Which biaxial strain in the (0001) plane brings the volume per atom of BaPbF6 (R-3m) to 16.305 Å³, within 0.030 Å³? Calculations with PBE, carried out in GPAW, settle this. Calculations can be run only at the settings -0.8, 0, +0.8 and +1.6 %.

The search starts at 0 %, where the value is 16.500 Å³.

The value so far is too high. It is known that stretching a crystal usually gives it more volume. The next setting is therefore -0.8 %, on the side this points to. It gives 16.306 Å³. This lies within the tolerance. The search ends here.